For Cs2Cu2Br3Cl3 (Cm), which strain along [010] under uniaxial stress gives a volume per atom of 27.787 Å³, to within 0.006 Å³? Calculations with SevenNet-0+D3(BJ), run in SevenNet 0.13.0, will tell us. Calculations can only be run at the following settings: -0.8, 0, +0.8 and +1.6 %.

The first calculation is made at -0.8 % and gives 27.737 Å³. At this stage the value is too low. We know that stretching a crystal usually gives it more volume, so we move to 0 % and obtain 27.741 Å³. The direction was right but the step too short, so we continue to +0.8 %, which gives 27.788 Å³. This is within the tolerance, so the search stops here. By interpolation between the runs, the setting for exactly 27.787 Å³ is about +0.783 %.

The runs discussed so far are summarised below, in the order in which they were performed.

| strain (%) | volume per atom (Å³) |
|---|---|
| -0.8 | 27.737 |
| 0 | 27.741 |
| 0.8 | 27.788 |